The task is to find, among 9 films that contain strontium, one with a work function of 4.484 eV, give or take 0.060 eV. Candidates are calculated one by one with PBEsol in GPAW. Here are the candidates alongside their mean nearest-neighbour distance, as found in earlier calculations.

| candidate | crystal structure | film | mean nearest-neighbour distance (Å) |
|---|---|---|---|
| SrIn3(0001) | P6_3/mmc | 10.0 Å | 3.19 |
| SrB6(110) | Pm-3m | 11.8 Å | 1.87 |
| SrGa2CdPd(110) | P4/nmm | 4.4 Å | 2.67 |
| SrCo2Ge2(101) | I4/mmm | 3.7 Å | 2.42 |
| SrAl2GaAs(11-20) | P3m1 | 6.4 Å | 2.68 |
| SrCo2P2(101) | I4/mmm | 3.5 Å | 2.32 |
| SrAl2Ga2(010) | C2/m | 4.4 Å | 2.78 |
| SrNi2As2(101) | I4/mmm | 11.4 Å | 2.45 |
| SrLa(11-20) | WC type | 15.4 Å | 3.53 |

Among films that contain strontium, a larger mean nearest-neighbour distance has usually gone together with a smaller work function. That pattern steers the search.

We start with SrLa(11-20), which gives 2.596 eV.

To bring the value up, the next choice has a smaller mean nearest-neighbour distance: SrCo2Ge2(101), at 2.42 Å, giving 4.629 eV.

A linear estimate from the two latest results places the target at about 2.50 Å in mean nearest-neighbour distance. SrNi2As2(101), at 2.45 Å, is the closest remaining candidate, giving 4.487 eV.

That settles it: this is the crystal that meets the target of 4.484 eV.